For 10 films with (110) faces I look for an electron affinity of 5.20 eV, allowing 0.09 eV. The electron affinity is calculated in VASP with r2SCAN+D4, one candidate after another. Before these calculations I relaxed the crystal structures with a different method, PBE.

Earlier calculations give the following values of band gap for the candidates.

\begin{tabular}{lrrr}
\hline
candidate & crystal structure & film & band gap (eV) \\
\hline
KI(110) & CsCl type & 12.3 Å & 3.8 \\
AlP(110) & – & 8 Å, P at the surface & 1.8 \\
CsTlI2(110) & – & 11 Å, Tl at the surface & 3.2 \\
AlB2P3(110) & Cmc2\_1 & 5.2 Å & 1.1 \\
CdO(110) & zinc blende & 10.9 Å & 0.7 \\
Al2AsP(110) & – & 8 Å, As at the surface & 1.5 \\
MgO(110) & zinc blende & 8.2 Å & 3.3 \\
Al2SbP(110) & – & 8 Å, Sb at the surface & 0.4 \\
CsAu(110) & CsCl type & 15.5 Å & 1.6 \\
CdSe(110) & zinc blende & 11.0 Å & 1.6 \\
\hline
\end{tabular}

For films with (110) faces, earlier results show that a smaller electron affinity mostly comes with a larger band gap. This guides my choice among the candidates. Al2AsP(110) comes first and gives 4.23 eV. That is too low, so I turn to a crystal with a smaller band gap: CdO(110), whose band gap is 0.7 eV. It gives 5.23 eV. This is the crystal I was looking for.